The aim is to find the isotropic strain at which the energy above the undeformed crystal of SiC (P6_3mc) equals 32 meV/atom to within 3 meV/atom. Calculations were performed with PBE in the unnamed plane-wave code. The computed settings are restricted to -3, -2.25, -1.5 and -0.75 %.

The first run, at -0.75 %, gives 4 meV/atom. Because the energy rises as the crystal is deformed further and the present value is too low, setting -1.5 % was taken next. It gave 15 meV/atom. The previous change moved the value toward the target without reaching it. Continuing in the same direction, the run at -2.25 % gives 34 meV/atom. This is within the tolerance, and the search ends after three runs.